The question is which of these 11 crystals of space group P-4m2 has an entropy at 298 K of 17 J/(K·mol of atoms), within 1 J/(K·mol of atoms). The entropy at 298 K is calculated with PET-OMAD-S in UPET 0.3.1, one candidate at a time. The mean nearest-neighbour distance of each candidate is already known from earlier calculations:

```
candidate	mean nearest-neighbour distance (Å)
Be2SeS	2.14
TaSiC2	1.96
Ge3C	2.15
Al4AsP3	2.38
CdHgS2	2.53
Mg2AgAuSb2	2.78
AlInP2	2.42
Ga3InAs4	2.48
Al2PN	2.06
Si7Sn	2.39
InBSb2	2.46
```

Among crystals of space group P-4m2, a larger mean nearest-neighbour distance has mostly gone with a higher entropy at 298 K in earlier results, so the next candidate is chosen accordingly.

The search begins with InBSb2, which gives 34 J/(K·mol of atoms).

That is too high, so the next pick has a smaller mean nearest-neighbour distance: TaSiC2, with 1.96 Å. It gives 16 J/(K·mol of atoms).

With this result inside the tolerance, the search is complete after two runs.